Using SIESTA with WC, we search for the biaxial strain in the (111) plane at which the density of K2Sn2O3 (I2_13) comes to 4.188 g/cm³ within 0.008 g/cm³. We can run calculations at -0.8, 0, +0.8 and +1.6 %, and at no other settings.

The search begins at -0.8 %, with a result of 4.294 g/cm³.

It is well established that stretching a crystal usually lowers its density. With the current value too high, the sensible next choice is +0.8 %, and it yields 4.191 g/cm³.

The result falls within the tolerance, which completes the search in two runs.